**Search over biaxial strain in the (0001) plane for a given volume per atom in ZnBeS2 (P3m1)**

Calculations with MACE-MPA-0 in MACE serve to determine the biaxial strain in the (0001) plane at which ZnBeS2 (P3m1) reaches a volume per atom of 18.17 Å³, within 0.08 Å³. The accessible settings are limited to -3, -1.5, 0, +1.5 and +3 %, and no intermediate values can be run.

A first run at 0 % yields 17.34 Å³. At this stage the value is too low. Given that stretching a crystal usually gives it more volume, +1.5 % is the setting to try next, and it gives 17.74 Å³. From a linear estimate through the last two runs, the target lies near +3.1 %. The run at +3 %, the closest available, gives 18.15 Å³. With 18.15 Å³, the run at +3 % meets the target. In total, three runs were made.